This section determines the strain along [001] under uniaxial stress at which HfTiO4 (I4_1md) has a minimum direct gap of 2.78 eV, to within 0.01 eV, using r2SCAN calculations in the unnamed code. I could run the calculations only at the following settings: 0, +1.2, +2.4 and +3.6 %.

The first run, at 0 %, gave 2.93 eV. Since the first result, taken at the outermost setting, was too high, only one direction was left to explore. The next run used +1.2 % and returned 2.87 eV. The last step went the right way but not far enough, so I continued to +3.6 %, which gave 2.79 eV. This falls within the tolerance, and the search was complete.